Tuning the minimum direct gap of Si6Ge (R3m) by shear strain between [11-20] and [1-100]

At which shear strain between [11-20] and [1-100] does Si6Ge (R3m) have a minimum direct gap of 1.37 eV, to within 0.01 eV? We address this with r2SCAN calculations in VASP. The crystal structures were relaxed beforehand with PBE. The set of possible settings was limited to 0, +1.5, +3 and +4.5 %.

A first calculation at 0 % returns 1.52 eV. Since the first setting lies at one end of the range, a result that is too high leaves only one side open. The search moves to +3 %. This run gives 1.37 eV. This value meets the target of 1.37 eV within the tolerance. The search is complete.